The question is at which biaxial strain in the (0001) plane the mean nearest-neighbour distance of NbMoS4 (P-6m2) reaches 2.4249 Å, within 0.0010 Å. We answer it with PBE+D3(BJ) calculations in the unnamed code. Keep in mind that calculations are possible at -1.2, 0, +1.2 and +2.4 % and at no other settings.

The starting point is 0 %, with a result of 2.4332 Å. Known from physics: stretching a crystal usually moves its atoms apart. With the current value too high, the search moves to −1.2 % and obtains 2.4249 Å. The result is within the tolerance, which completes the search. In total we made two runs.